Among 10 crystals that contain oxygen, which one has a shear modulus of 61 GPa, to within 2 GPa? Each candidate is calculated in turn with SevenNet-l3i5+D3(BJ), using SevenNet.

The table below lists the formation energy of every candidate, taken from earlier calculations.

```
candidate  structure  formation energy (eV/atom)
AlInPO5           P1                      −2.260
Sc2GaInO6         R3                      −2.661
ScAlCu2O4      P-3m1                      −2.179
HfIn2SiO7         Cm                      −2.431
TiZn2PbO6         R3                      −1.731
YAl2InO6        Imm2                      −2.841
NaYSn2O6      P4/mmm                      −2.089
AlInO3            Cm                      −2.209
Ca2TiSiO6     P4/mmm                      −3.052
YGaO3            R32                      −2.644
```

In earlier results for crystals that contain oxygen, crystals with a higher formation energy have usually had a lower shear modulus. The search makes use of this trend. The search begins with Sc2GaInO6, for which the result is 70 GPa. Too high. A higher formation energy should help, so HfIn2SiO7 is next, with a formation energy of −2.431 eV/atom. It gives 40 GPa. A linear estimate from the last two results suggests a formation energy of about −2.592 eV/atom. Among those left, YGaO3 is nearest, with −2.644 eV/atom. Its result is 62 GPa. This crystal meets the requirement, so no further candidates need to be checked.